At which share of Au replaced by Ag does the density of Au (fcc) reach 13.99 g/cm³, within 0.40 g/cm³? Calculations with MACE-MPA-0 in MACE 0.3.16 should answer this. The choice is limited to 0, 25, 50, 75 and 100 %. Settings in between can't be run.

The first run, at 100 %, gives 9.94 g/cm³. Too low on the first run, at the edge of the range. Only one direction is left to search. With 75 %, the result is 12.03 g/cm³. The last two runs, joined by a straight line, point to about 52 %. So the next run is at 50 %, the nearest setting available, and it gives 14.09 g/cm³. Close enough to the target of 13.99 g/cm³. The search ends after three runs.